It is to be determined at which pressure a lattice parameter a of 6.6381 Å ± 0.0060 Å is obtained for SrTe (rock salt). MS2 calculations are run in VASP for this. Runs may be carried out at 0, 0.5, 1 and 2 GPa, and at no other settings.

The search is started at 0 GPa, where 6.6969 Å results. Because pressure usually shortens the lattice parameters, a value that is too high indicates on which side the next setting should lie. The setting 1 GPa was taken and yielded 6.6363 Å. Since the tolerance is satisfied, the search stops at this point, after two runs.